The task in this entry is to find the pressure at which the lattice parameter a of V2O5 (I4/mmm) comes to 4.9449 Å, with a tolerance of 0.0020 Å. I use r2SCAN in VASP. Only the settings 0, 2.5, 5 and 10 GPa are open to calculation.

The first run, at 10 GPa, gives 4.9064 Å. Because pressure usually shortens the lattice parameters, a value that is too low tells me which side to search. I choose 2.5 GPa and obtain 4.9313 Å. Drawing a straight line through the two latest results, I expect the target at roughly -1.6 GPa. The nearest setting I can use is 0 GPa. It gives 4.9440 Å. With this value inside the tolerance, the search is complete after three runs.